### Screening films that contain gold by work function

The task is to find, among 11 films that contain gold, a crystal whose work function is 5.32 eV within 0.05 eV. The calculations use LDA in SIESTA. They are done one candidate at a time. The mean nearest-neighbour distance of every candidate is known from earlier calculations. Here they are.

| candidate | crystal structure | film | mean nearest-neighbour distance (Å) |
|---|---|---|---|
| MgAu(110) | CsCl type | 11.5 Å | 2.765 |
| AuPt(11-20) | WC type | 9.7 Å | 2.676 |
| CuAuSb2(10-10) | – | 11 Å, Sb at the surface | 2.672 |
| Cu2AuSn3(110) | C2/m | 8.2 Å | 2.590 |
| InAgAu(11-20) | R3m | 6.2 Å | 2.759 |
| AuGe2(311) | fluorite | 3.7 Å | 2.460 |
| AuPd(110) | P4/mmm | 8.0 Å | 2.748 |
| Ca2Au2Pb(100) | P4/mbm | 4.0 Å | 2.939 |
| Cu3Ag3Au2(0001) | – | 10 Å, Cu at the surface | 2.624 |
| MnAu2(001) | I4/mmm | 8.7 Å | 2.707 |
| NiCu4Au2(001) | – | 8 Å, Au at the surface | 2.465 |

Earlier results on films that contain gold help here. Where the mean nearest-neighbour distance is larger, the work function is mostly smaller. The next candidate is chosen on this basis. First candidate: MnAu2(001), with a work function of 4.87 eV. We are below the target. We pick a crystal with a smaller mean nearest-neighbour distance. That is Cu3Ag3Au2(0001), with 2.624 Å, and it gives 4.97 eV. The last result is too low. So the next candidate has a smaller mean nearest-neighbour distance: NiCu4Au2(001), at 2.465 Å. It gives 5.29 eV. That crystal meets the target of 5.32 eV. The search ends after three runs.